Among 10 crystals with the wurtzite structure, the one with a Debye temperature of 253.85 K, within 20.00 K, was sought. The Debye temperature was calculated for one candidate at a time with MACE-MPA-0 in MACE. The following table gives the mean nearest-neighbour distance of the candidates, taken from earlier calculations.

<table>
<tr><th>candidate</th><th>mean nearest-neighbour distance (Å)</th></tr>
<tr><td>InSb</td><td>2.86</td></tr>
<tr><td>InN</td><td>2.19</td></tr>
<tr><td>GeC</td><td>2.00</td></tr>
<tr><td>SiC</td><td>1.90</td></tr>
<tr><td>HgSe</td><td>2.72</td></tr>
<tr><td>ZnSe</td><td>2.49</td></tr>
<tr><td>ZnS</td><td>2.36</td></tr>
<tr><td>SnC</td><td>2.19</td></tr>
<tr><td>MgS</td><td>2.47</td></tr>
<tr><td>AlP</td><td>2.38</td></tr>
</table>

Earlier results for crystals with the wurtzite structure show that those with a larger mean nearest-neighbour distance mostly have a lower Debye temperature. This relation was used to guide the choice of candidates.

A value of 182.40 K was obtained for the first candidate, InSb. As the value fell short of the target, HgSe, whose mean nearest-neighbour distance is smaller at 2.72 Å, was calculated next and gave 138.29 K. For HgSe, the value departed from the target, showing that the mean nearest-neighbour distance is not all that matters. The search went on. A crystal with a smaller mean nearest-neighbour distance was needed after this low value, and MgS, at 2.47 Å, was calculated, giving 362.23 K. Drawing a straight line through the last two results gives a mean nearest-neighbour distance of about 2.59 Å. Calculation of ZnSe, the nearest remaining candidate at 2.49 Å, yielded 262.53 K. Since the result corresponds to the target of 253.85 K, this crystal was taken as the one sought.